To determine which of 11 crystals of space group R3m that contain phosphorus has a band gap of 1.5 eV (tolerance 0.1 eV), successive MS2 calculations were performed in VASP 6.6.1, one candidate at a time. All calculations were carried out on structures relaxed beforehand with PBEsol. The mean atomic mass, which is already known for every candidate, is listed below.

| candidate | mean atomic mass (u) |
|---|---|
| AlIn3SbP3 | 73.27 |
| CdRuP2 | 68.86 |
| GaAlP2 | 39.66 |
| Au4PbP10 | 86.99 |
| B5As2P3 | 29.68 |
| AlIn4AsP4 | 68.51 |
| GaSbP6 | 47.17 |
| ZnRuP2 | 57.10 |
| ZnPtP2 | 80.60 |
| Cu4PbP10 | 51.41 |
| Al2GaInP4 | 45.30 |

In previous work on crystals of space group R3m that contain phosphorus, crystals with a higher mean atomic mass were found for the most part to have a smaller band gap. This observation informed the order in which candidates were examined.

The first candidate, AlIn4AsP4, gave a band gap of 1.0 eV. To raise the value, a candidate with a lower mean atomic mass was selected. Cu4PbP10, with 51.41 u, gave 0.5 eV. Contrary to the rule of thumb, the value for Cu4PbP10 lies further from the target, so the mean atomic mass is not all that matters. The search was continued. With the result below the target, the search moved to B5As2P3, whose mean atomic mass is lower at 29.68 u, and obtained 1.4 eV. This crystal thus satisfies the target of 1.5 eV and concludes the search.